The aim is to find the pressure at which Sn2TeS (P4/mmm) has a maximum zone-centre phonon frequency without LO shift of 106 cm⁻¹, within 1 cm⁻¹. The maximum zone-centre phonon frequency without LO shift is calculated with PBE in VASP. Calculations are available only at 0, 0.5, 1 and 2 GPa.

The first run, at 0 GPa, gives 99 cm⁻¹.

With the extreme setting already giving too low a value, only settings in one direction are left to test. Next is 1 GPa, with a result of 106 cm⁻¹. The result lies within the tolerance, so the search stops here.